### Adjusting the biaxial strain in the (001) plane to obtain a chosen volume per atom for RbAuSe (Cmcm)

At which biaxial strain in the (001) plane does the volume per atom of RbAuSe (Cmcm) come to 31.30 Å³, within 0.07 Å³? This is determined here by calculations with PBEsol, carried out in VASP. Runs can be performed at -2, -1, 0, +1 and +2 %, and at no settings in between.

We start at 0 %, where the calculation yields 31.98 Å³. At this point the result is too high. It is known that stretching a crystal usually gives it more volume. This points the search toward -2 %, where the value is 31.32 Å³. The result lies within the tolerance, and the search is complete after two runs.